### Which biaxial strain in the (100) plane gives MgZn4O5 (Cm) the mean nearest-neighbour distance I wanted

The question is at which biaxial strain in the (100) plane the mean nearest-neighbour distance of MgZn4O5 (Cm) reaches 1.973 Å, within 0.001 Å. I answered it with PBE calculations in VASP 6.6.1. My runs are limited to -3.6, -2.4, -1.2 and 0 %, with nothing in between.

I started at 0 % and got 1.994 Å.

The result so far is too high, and stretching a crystal usually moves its atoms apart. That points to -1.2 %, and the run there gave 1.987 Å.

A straight line through the last two runs reaches the target at about -3.6 %. The nearest setting I can use is -3.6 %, which gives 1.973 Å.

That is within the tolerance, so I stopped there.

If it helps, all the runs mentioned above are collected below, oldest first.

| strain (%) | mean nearest-neighbour distance (Å) |
|---|---|
| 0 | 1.994 |
| -1.2 | 1.987 |
| -3.6 | 1.973 |